# Which share of Cu replaced by Ag brings the volume per atom of AlCu5 (P2/m) to a set value?

The task is to find the share of Cu replaced by Ag at which AlCu5 (P2/m) has a volume per atom of 15.5 Å³, within 0.2 Å³. Calculations with PBE in VASP provide the answer. For this task, you pick your runs from 0, 20, 60, 80 and 100 % and from nothing else.

At 100 %, the first calculation yields 17.4 Å³.

The first value is too high, and the setting behind it already lies at the edge of the range. The remaining candidates all lie on one side, and 80 % comes next. It yields 16.5 Å³.

A straight line through the two latest points meets the target at roughly 58 %. At 60 %, the nearest setting, the result is 15.4 Å³.

This lies within the tolerance, so the search stops.